The question is which of 9 films with (100) faces that contain oxygen has an ionisation energy of 4.39 eV, within 0.20 eV. The ionisation energy is calculated for one candidate at a time with LDA in GPAW 26.7.0. For each candidate, the band gap has already been calculated. The values are as follows.

```
candidate      crystal structure    film  band gap (eV)
Au4S3O3(100)                  C2  17.1 Å          0.224
TiO2(100)                   Pbcn   4.5 Å          3.071
CuBiSeO(100)              P4/nmm   3.9 Å          0.358
SiPbO4(100)               Pmn2_1   6.0 Å          0.379
ZrHfO4(100)                 Pmmn   3.5 Å          3.562
ZnO(100)                P4_2/mnm   8.3 Å          1.138
Mg3Zn2O5(100)               C2/m  17.1 Å          0.148
HfTiO4(100)                I-4m2   7.7 Å          3.041
SnSiO4(100)              P-42_1m   4.4 Å          2.677
```

For films with (100) faces that contain oxygen, the ionisation energy is mostly higher where the band gap is larger, according to earlier results. This relation informs the selection.

1. The first candidate is ZnO(100), with a calculated ionisation energy of 5.87 eV.
2. To bring the result down, a candidate with a smaller band gap is needed. The next calculation is for Au4S3O3(100), with a band gap of 0.224 eV, and gives 6.04 eV.
3. Contrary to the rule of thumb, the calculation for Au4S3O3(100) moved the result away from the target. The band gap is thus not all that matters, and further candidates are examined. As the value is too high, a candidate with a smaller band gap is selected, namely Mg3Zn2O5(100), with 0.148 eV. Its result is 4.32 eV.

This satisfies the tolerance, so the crystal is the one sought. The search required three runs in total.